### A target band gap among crystals of space group I-4m2

This section seeks, among 12 crystals of space group I-4m2, one whose band gap is 1.3 eV within 0.2 eV. Each candidate is calculated in turn with PBE in CP2K 2026.2. For all candidates, the known mean atomic mass is given in the following table.

| candidate | mean atomic mass (u) |
|---|---|
| TaCrO4 | 49.5 |
| ScAl2N3 | 23.5 |
| Hf2SiPbO8 | 60.0 |
| YNbSiGeO8 | 34.2 |
| Al2InN3 | 35.1 |
| Hf2SiGeO8 | 48.8 |
| ZrHfGe2O8 | 45.2 |
| Ga2GeTe4 | 103.2 |
| GaGeSbS4 | 56.1 |
| Zn2CdSeS2 | 64.4 |
| Hf2SiSnO8 | 52.6 |
| In3Sb2As | 110.5 |

Earlier results for crystals of space group I-4m2 show that those with a higher mean atomic mass mostly have a smaller band gap. This guides the choice among the candidates.

A first calculation for Hf2SiSnO8 yields 3.4 eV.

To bring the value down, the next candidate is Ga2GeTe4, whose mean atomic mass is higher at 103.2 u. The result is 0.0 eV.

To bring the value up, the next candidate is Zn2CdSeS2, whose mean atomic mass is lower at 64.4 u. The result is 1.2 eV.

With this result inside the tolerance, the search among crystals ends after three runs.